**The biaxial strain in the (100) plane that gives TaFePb2O6 (P4/mmm) a chosen strain normal to the plane**

The strain normal to the plane of TaFePb2O6 (P4/mmm) should come to 0.70 %, within 0.10 %. The biaxial strain in the (100) plane that achieves this is sought with PBE in VASP 6.6.1. Runs are possible only at -2, -1, +1 and +2 %.

Run one: −2 %, giving 1.39 %. So far the result is too high, and a crystal that is stretched in a plane usually gets thinner across it. That points to +1 %, which gives −0.62 %.

A straight line through the last two runs reaches the target near −1.0 %. The nearest available setting is −1 %, which gives 0.67 %. Here the search ends, since the result is within the tolerance.